### Searching among crystals of space group P6_3/mmc for a target density

Among 9 crystals of space group P6_3/mmc, a crystal is sought with a density of 5.297 g/cm³, within a tolerance of 0.200 g/cm³. The density of each candidate is calculated in turn with PBE, using VASP.

Known values of the mean atomic mass for all candidates are collected in the table below.

```
candidate  mean atomic mass (u)
Pt2SnP                    135.0
Ga3Tl                     103.4
GeSe3                      77.4
CaBeSe                     42.7
InP                        72.9
Mg3TiN3                    23.3
Ca3TlRh                    85.5
Li3Ta                      50.4
GaAsSe3                    76.3
```

The choice is guided by a trend in earlier results for crystals of space group P6_3/mmc: those with a higher mean atomic mass mostly show a higher density. GeSe3 is calculated first and gives 6.002 g/cm³. To lower the result, the search moves to a lower mean atomic mass, selecting InP (72.9 u). The value obtained is 4.745 g/cm³. The result lies below the target. A candidate with a higher mean atomic mass is therefore selected, namely GaAsSe3, at 76.3 u, and its calculation yields 5.432 g/cm³. This crystal is therefore the one sought, and the search ends.